Pressure and the mean nearest-neighbour distance of BaO (NiAs type)

We seek the pressure for which the calculated mean nearest-neighbour distance of BaO (NiAs type) equals 2.66 Å within 0.01 Å. All runs use rigid-ion Morse in LAMMPS 22 Jul 2025. Only the settings 0, 4, 8, 12 and 16 GPa can be computed.

We begin at 0 GPa, which yields 2.76 Å. The value so far is too high. Since pressure usually brings the atoms closer together, the next setting is 8 GPa, which gives 2.66 Å. This meets the target of 2.66 Å within the tolerance. The search is complete.